Pressure as a handle on the volume per atom of Ge2TeS (P4/mmm)

The question is at which pressure the volume per atom of Ge2TeS (P4/mmm) reaches 22.778 Å³, within 0.100 Å³. I answered it with SevenNet-l3i5 calculations in SevenNet. Only 0, 1.5, 3 and 6 GPa are available as settings for the runs, so intermediate values can't be checked directly.

Starting at 0 GPa, the result is 23.957 Å³.
As the value is too high and pressure lowers the volume per atom, the search shifts to 1.5 GPa. That run gave 23.334 Å³.
Drawing a straight line through the last two results puts the target at roughly 2.8 GPa. The closest available setting, 3 GPa, gives 22.770 Å³.
This one is inside the tolerance, which ends the search.

The table below gathers every run from the steps above, in chronological order.

| pressure (GPa) | volume per atom (Å³) |
|---|---|
| 0 | 23.957 |
| 1.5 | 23.334 |
| 3 | 22.770 |